The aim is to find which of 14 crystals that contain nitrogen has a longitudinal speed of sound of 7.7 km/s, within 0.1 km/s. The longitudinal speed of sound is calculated with MACE-MPA-0 in MACE 0.3.16, one candidate at a time.

Earlier calculations provide the volumes per atom below for the candidates.

| candidate | volume per atom (Å³) |
|---|---|
| Zn2AlPN4 (I-4) | 10.68 |
| SrLi4N2 (I4_1/amd) | 13.92 |
| Ti3CN2 (P-3m1) | 9.75 |
| Hf4C3N (Pm-3m) | 12.23 |
| GaB2PN2 (I-4m2) | 9.58 |
| TaGaN2 (P3m1) | 12.53 |
| Ta2Nb3N5 (Cm) | 10.92 |
| TiTa2CN2 (Pm) | 11.37 |
| Hf2TiNb2N5 (Immm) | 11.03 |
| Ga6P5N (P31m) | 19.08 |
| In6Sb2P3N (P3m1) | 27.51 |
| Ga4InN5 (R-3m) | 10.34 |
| Sc2N (I4_1/amd) | 15.83 |
| ZrNb2WN4 (P3m1) | 11.05 |

Among crystals that contain nitrogen, a larger volume per atom has mostly gone with a lower longitudinal speed of sound in earlier results. The search uses this as a guide.

1. The first candidate is In6Sb2P3N, with a longitudinal speed of sound of 3.8 km/s.
2. Since the value falls short of the target, Sc2N follows, with a smaller volume per atom (15.83 Å³) and a result of 7.7 km/s.

With the target of 7.7 km/s met within tolerance, this crystal ends the search. In total, two runs were made.